The task is to find which of 15 crystals of two elements has a maximum zone-centre phonon frequency without LO shift of 193.4 cm⁻¹, within 30.0 cm⁻¹. The maximum zone-centre phonon frequency without LO shift is calculated for one candidate at a time with PBE in CP2K 2026.2.

The following table lists the mean nearest-neighbour distance for each candidate, taken from earlier calculations.

| candidate | structure | mean nearest-neighbour distance (Å) |
|---|---|---|
| Sr4P3 | I-43d | 3.071 |
| CdHg2 | P6/mmm | 3.119 |
| CO2 | P3_221 | 1.408 |
| Nb3Pt | Pm-3n | 2.668 |
| CdSe | zinc blende | 2.691 |
| Ge5Pb3 | Cm | 2.612 |
| WSi | CsCl type | 2.643 |
| TaS4 | P4/mcc | 2.307 |
| InN | rock salt | 2.367 |
| LuBi | rock salt | 3.123 |
| Al2Pt | antifluorite | 2.574 |
| GeO2 | C222_1 | 1.758 |
| LaNi2 | cubic Laves | 2.774 |
| TiO2 | Pa-3 | 2.000 |
| NbW5 | Cmmm | 2.744 |

Among crystals of two elements, a larger mean nearest-neighbour distance mostly goes with a lower maximum zone-centre phonon frequency without LO shift, according to earlier results. This guides the choice of candidates.

The search starts with NbW5, which gives 223.7 cm⁻¹. With the value too high, LaNi2 follows, with a larger mean nearest-neighbour distance of 2.774 Å. It yields 211.1 cm⁻¹. The result is close enough to the target, and the search stops at this crystal.